Selecting among crystals of space group Fd-3m by band gap

Which of 8 crystals of space group Fd-3m has a band gap of 3.907 eV, within 0.200 eV? We answer this by calculating the band gap of one candidate after another with optB88-vdW in SIESTA. The calculations start from structures previously relaxed with r2SCAN.

For each candidate, the mean atomic mass is available in advance, as listed below.

| candidate | mean atomic mass (u) |
|---|---|
| Zr2C | 65 |
| Sc2Si2O7 | 23 |
| Ta2C | 125 |
| V2Si2O7 | 25 |
| Sc2C | 34 |
| Al2Si2O7 | 20 |
| Ti2C | 36 |
| MgZnO2 | 30 |

Earlier results for crystals of space group Fd-3m link a higher mean atomic mass to a smaller band gap in most cases, and the candidates are chosen accordingly.

V2Si2O7 is calculated first and gives a band gap of 0.752 eV. Being below the target, the result calls for a lower mean atomic mass. The next candidate, Al2Si2O7 at 20 u, gives 3.851 eV. It is the crystal that was looked for, and the search ends here.